**Finding the biaxial strain in the (100) plane that gives Si3Ge (P2/m) a chosen maximum zone-centre phonon frequency without LO shift**

We want to find the biaxial strain in the (100) plane at which Si3Ge (P2/m) has a maximum zone-centre phonon frequency without LO shift of 528.6 cm⁻¹, within 1.0 cm⁻¹. To find it, we use calculations with Tersoff, carried out in LAMMPS. Calculations are available only at the following settings: -2.4, -1.6, -0.8 and 0 %.

We start at 0 % and obtain 522.6 cm⁻¹. Since the first run already sat at one end of the range of settings and its value was too low, the remaining candidates all lie on one side of it. Of these, −0.8 % comes next, and it gives 528.8 cm⁻¹. With this, the target of 528.6 cm⁻¹ is met within the tolerance, and the search is complete. If we interpolate between the runs, exactly 528.6 cm⁻¹ corresponds to about −0.774 %.